**Volume per atom of MgO (rock salt) as a function of biaxial strain in the (001) plane**

This section determines the biaxial strain in the (001) plane at which the volume per atom of MgO (rock salt) reaches 8.966 Å³, within 0.020 Å³, using PET-OMAD-S+D3(BJ) calculations in UPET. Runs can be carried out at -1.2, 0, +1.2 and +2.4 %, and at no other setting.

The search begins at 0 %, where the result is 9.137 Å³.

It is known that stretching a crystal usually gives it more volume. As the result so far is too high, the search moves to −1.2 %, where the value is 8.979 Å³.

The result therefore matches the target of 8.966 Å³ within the tolerance, and no further runs are needed.